Which of 11 crystals of space group P3m1 has a band gap of 0.830 eV, within 0.070 eV? The band gap is calculated with HSE06 in VASP, one candidate at a time. The structures had been relaxed with PBE+D3(BJ) before these calculations. The mean atomic mass of each candidate is known in advance:

<table>
<tr><th>candidate</th><th>mean atomic mass (u)</th></tr>
<tr><td>Mo2Te2SeS</td><td>93.02</td></tr>
<tr><td>Bi2SbSe3</td><td>129.44</td></tr>
<tr><td>BaGeAs2</td><td>89.95</td></tr>
<tr><td>SiGeP2</td><td>40.67</td></tr>
<tr><td>ScGaS3</td><td>42.17</td></tr>
<tr><td>ZrSnS4</td><td>56.36</td></tr>
<tr><td>Sn3Te2S4</td><td>82.17</td></tr>
<tr><td>Zn2BrN</td><td>56.17</td></tr>
<tr><td>Sn4Se3S5</td><td>72.67</td></tr>
<tr><td>GaIn3TeSe3</td><td>97.34</td></tr>
<tr><td>In2SeS</td><td>85.17</td></tr>
</table>

Within crystals of space group P3m1, earlier results link a higher mean atomic mass to a smaller band gap in most cases. Candidates are chosen with this in mind. First, ZrSnS4 is calculated. Its band gap is 1.699 eV. To bring the value down, In2SeS is chosen for its higher mean atomic mass of 85.17 u. It yields 1.331 eV. Linear estimate from the last two results: a mean atomic mass of about 124.39 u. Nearest remaining candidate: Bi2SbSe3 (129.44 u). Result: 0.000 eV. Joining the last two results by a straight line gives a mean atomic mass of roughly 101.83 u. Among those left, GaIn3TeSe3 is nearest at 97.34 u. It yields 0.785 eV. This value matches the target of 0.830 eV within the tolerance, so the search ends with this crystal.